This search looks for the pressure at which the lattice parameter c of Y8Te3SO8 (P4/mmm) comes to 23.893 Å, to within 0.040 Å. PBEsol calculations, run in Quantum ESPRESSO. The available settings are 0, 2, 4 and 8 GPa, and no others can be run.

The first calculation, at 0 GPa, returns 24.344 Å. Current result: too high. Because pressure usually shortens the lattice parameters, 2 GPa is the setting to try next. The run gives 24.103 Å. Drawing a line through the last two results gives about 3.7 GPa. At 4 GPa the result is 23.885 Å. Close enough to the target of 23.893 Å. Search finished.